## Progress report: biaxial strain in the (001) plane and the mean nearest-neighbour distance of CoNi2AuSi4 (Pm)

The aim of this search is the biaxial strain in the (001) plane that brings the mean nearest-neighbour distance of CoNi2AuSi4 (Pm) to 2.288 Å within 0.001 Å. All runs use PBEsol in VASP 6.6.1. I can only run calculations at the following settings: -3, -2, -1 and 0 %.

My first calculation was at 0 %. The result is 2.292 Å.

The value so far was too high. Since stretching a crystal usually moves its atoms apart, I moved to -1 %, on the side this points to, and obtained 2.288 Å.

Since this is within the tolerance, no further runs were needed.